For 10 crystals of space group R3m, the task is to find one whose formation energy equals -0.53 eV/atom within 0.03 eV/atom, by calculating the formation energy of single candidates in VASP with r2SCAN+D3(BJ). For guidance, the mean atomic mass of every candidate, known in advance, is tabulated below.

| candidate | mean atomic mass (u) |
|---|---|
| GaS | 50.9 |
| In3SbTe6 | 123.2 |
| NbSe2 | 83.6 |
| Ga2TeSe | 86.5 |
| GaTe | 98.7 |
| PtSeS | 102.0 |
| GaSe | 74.3 |
| NbVSe4 | 76.6 |
| BiSbTe2Se | 133.0 |
| ZnGeO3 | 37.2 |

Earlier results for crystals of space group R3m show that those with a higher mean atomic mass mostly have a higher formation energy. This is used to guide the choice of candidates. The search begins with In3SbTe6, giving -0.32 eV/atom. As the last result is too high, PtSeS, with a lower mean atomic mass (102.0 u), was calculated next and gave -0.46 eV/atom. A linear estimate from the last two points places the target near a mean atomic mass of 91.4 u. The closest remaining candidate is Ga2TeSe, at 86.5 u, which yielded -0.52 eV/atom. The result lies within the tolerance, and the crystal is taken as the one that was looked for.